# Finding a crystal among films with (110) faces that has the wanted ionisation energy

This entry follows a search through 16 films with (110) faces for an ionisation energy of 8.349 eV, within 0.100 eV. Each candidate is calculated in turn with HSE03, using VASP 6.6.1. The structures used here come from an earlier relaxation with PBEsol.

Earlier calculations give the band gap of each candidate, listed below.

\begin{tabular}{lrrr}
\hline
candidate & crystal structure & film & band gap (eV) \\
\hline
In2AsP(110) & – & 9 Å, P at the surface & 1.42 \\
TiSnS4(110) & Imma & 10.0 Å & 1.49 \\
Si3GeC2(110) & C222\_1 & 13.6 Å & 0.93 \\
YScN2(110) & P4/mmm & 11.7 Å & 0.78 \\
ZnSiAs2(110) & I-42d & 5.9 Å & 0.40 \\
ZrHfO4(110) & I4\_1/a & 5.4 Å & 4.07 \\
HfTiO4(110) & Pmc2\_1 & 10.7 Å & 4.43 \\
AlCuSe2(110) & I-42d & 3.9 Å & 3.25 \\
CoSbO4(110) & Imma & 8.4 Å & 2.69 \\
CuI(110) & zinc blende & 18.9 Å & 2.62 \\
ZnSnSb2(110) & I-42d & 8.9 Å & 0.38 \\
InAs(110) & – & 9 Å, As at the surface & 1.36 \\
SnSe(110) & rock salt & 12.6 Å & 0.60 \\
HgS(110) & zinc blende & 12.5 Å & 1.05 \\
Pb2TeS(110) & P4/mmm & 12.6 Å & 0.82 \\
MgZnO2(110) & P4/mmm & 8.5 Å & 2.65 \\
\hline
\end{tabular}

Since earlier results for films with (110) faces show a larger band gap mostly going with a higher ionisation energy, the search follows that pattern when choosing candidates.

First up is ZnSnSb2(110). Its ionisation energy comes out at 4.740 eV. That is too low, so next comes a crystal with a larger band gap: HfTiO4(110), at 4.43 eV. It gives 8.298 eV. The search ends with HfTiO4(110), at 8.298 eV, which meets the target of 8.349 eV.